# Search over pressure for a chosen volume per atom of MgS (rock salt)

For MgS (rock salt), the pressure giving a volume per atom of 15.73 Å³, to within 0.10 Å³, was sought through a series of calculations with PET-MAD-S 1.6 in UPET 0.3.1. At no setting other than 0, 3, 6, 9 and 12 GPa was a run possible.

The search began at 0 GPa, where the calculation gave 17.65 Å³. 6 GPa was tried next and gave 16.54 Å³. It had been chosen because the value was too high and because pressure lowers the volume per atom.

A straight line through the last two runs reached the target at about 10.4 GPa. The nearest available setting, 9 GPa, gave 16.09 Å³. A linear estimate from the last two runs gave about 11.4 GPa, and the calculation was therefore made at 12 GPa, the nearest setting, yielding 15.68 Å³. The target of 15.73 Å³ was thereby met within the tolerance, and the search ended after four runs.

All runs were recorded in the table below, in the order in which they were carried out.

<table>
<tr><th>pressure (GPa)</th><th>volume per atom (Å³)</th></tr>
<tr><td>0</td><td>17.65</td></tr>
<tr><td>6</td><td>16.54</td></tr>
<tr><td>9</td><td>16.09</td></tr>
<tr><td>12</td><td>15.68</td></tr>
</table>